Which of 13 selenium vacancies has a defect formation energy of 3.34 eV, within 0.10 eV? We calculate the defect formation energy one candidate at a time with r2SCAN+D3(BJ) in VASP. For each candidate, the maximum shift of a host atom from earlier calculations is as follows.

```json
[
  {"candidate": "In2TeSe", "crystal structure": "P3m1", "defect": "Se vacancy (site 2 of 2), cell of 31 atoms", "max. shift of a host atom (Å)": 0.2},
  {"candidate": "PtSn3Se8", "crystal structure": "P2/m", "defect": "Se vacancy (site 3 of 4), cell of 23 atoms", "max. shift of a host atom (Å)": 0.6},
  {"candidate": "NbMo3Se8", "crystal structure": "P-6m2", "defect": "Se vacancy (site 4 of 4), cell of 35 atoms", "max. shift of a host atom (Å)": 0.1},
  {"candidate": "SbSeI", "crystal structure": "Pnma", "defect": "Se vacancy, cell of 23 atoms", "max. shift of a host atom (Å)": 0.5},
  {"candidate": "WMoTeSe3", "crystal structure": "P3m1", "defect": "Se vacancy (site 1 of 3), cell of 23 atoms", "max. shift of a host atom (Å)": 0.1},
  {"candidate": "Ga4Se3S", "crystal structure": "P3m1", "defect": "Se vacancy (site 1 of 3), cell of 31 atoms", "max. shift of a host atom (Å)": 0.2},
  {"candidate": "HfSnTe2Se2", "crystal structure": "Pm", "defect": "Se vacancy (next to 1 Hf and 2 Sn), cell of 23 atoms", "max. shift of a host atom (Å)": 0.8},
  {"candidate": "NbSe2", "crystal structure": "P-6m2", "defect": "Se vacancy (site 1 of 4), cell of 35 atoms", "max. shift of a host atom (Å)": 0.6},
  {"candidate": "WMoSe4", "crystal structure": "P-6m2", "defect": "Se vacancy (next to 3 W), cell of 23 atoms", "max. shift of a host atom (Å)": 0.1},
  {"candidate": "Zr2HfTaSe8", "crystal structure": "P2/m", "defect": "Se vacancy (next to 2 Hf and 1 Zr), cell of 23 atoms", "max. shift of a host atom (Å)": 0.1},
  {"candidate": "GaInSe2", "crystal structure": "P3m1", "defect": "Se vacancy (site 2 of 4), cell of 31 atoms", "max. shift of a host atom (Å)": 0.3},
  {"candidate": "ZrTiSeS3", "crystal structure": "P3m1", "defect": "Se vacancy, cell of 23 atoms", "max. shift of a host atom (Å)": 0.3},
  {"candidate": "Hf2Se3S", "crystal structure": "P3m1", "defect": "Se vacancy (site 2 of 3), cell of 23 atoms", "max. shift of a host atom (Å)": 0.1}
]
```

In earlier results for selenium vacancies, the ones whose maximum shift of a host atom is larger mostly have a defect formation energy that is lower, so the maximum shift of a host atom is a useful guide here. First up is the Se vacancy in Ga4Se3S, with a defect formation energy of 3.18 eV. Too low a value calls for a smaller maximum shift of a host atom. The candidate the Se vacancy in NbMo3Se8, with 0.1 Å, is calculated next and gives 3.33 eV. This crystal meets the requirement, which finishes the search after two runs.